# Finding the thickness of a film with (11-20) faces that gives HfVN2 (P-6m2) the wanted mean nearest-neighbour distance

The task is to determine the thickness of a film with (11-20) faces that brings the mean nearest-neighbour distance of HfVN2 (P-6m2) to 1.99 Å ± 0.01 Å, by calculations with r2SCAN in the unnamed plane-wave code. The accessible settings are limited to 4.4, 5.9, 7.3 and 8.8 Å.

Starting at 7.3 Å, the calculation returns 2.03 Å.

Since the value is too high and one run cannot indicate the direction, 8.8 Å is tried next and gives 2.04 Å.

The last step went the wrong way. The next run is therefore at 4.4 Å, on the other side, and gives 1.93 Å.

Between 4.4 Å and 7.3 Å the value crosses the target. A run at 5.9 Å, within that interval, gives 1.99 Å.

This meets the tolerance. The search is complete.